### Selecting from crystals that contain gold by mean nearest-neighbour distance

This example searches 10 crystals that contain gold for a mean nearest-neighbour distance of 3.16 Å, within 0.02 Å. Using VASP with PBE, we calculate the candidates one by one. The table below gives the known mean atomic mass of each candidate.

```
candidate	structure	mean atomic mass (u)
CuAu3Sn4	P-3m1	141
Cu2Au2TeSe	Amm2	121
In2AuSn	P3m1	136
Au3PdSn4	P2/m	147
AuSn2	Pbca	145
La2InAu2Ge	P3m1	143
NiCuAg2Au4Sn4	C2/m	133
Au2Ge2Te5	P-3m1	131
AlAuO3	C2/c	54
AgAuPb2	Heusler	180
```

The choice is guided by earlier results for crystals that contain gold. In these, a higher mean atomic mass mostly comes with a larger mean nearest-neighbour distance.

1. For the first candidate, In2AuSn, the mean nearest-neighbour distance is 2.98 Å.
2. That is too low, so the next candidate should have a higher mean atomic mass: AuSn2, at 145 u. It gives 2.79 Å.
3. The rule of thumb does not hold for AuSn2, whose result lies further from the target. Clearly more than the mean atomic mass counts here, and we continue. As the value falls short of the target, a crystal with a higher mean atomic mass is chosen next. This is AgAuPb2, at 180 u, and the result is 3.17 Å.

That is close enough to 3.16 Å, and the search ends with this crystal.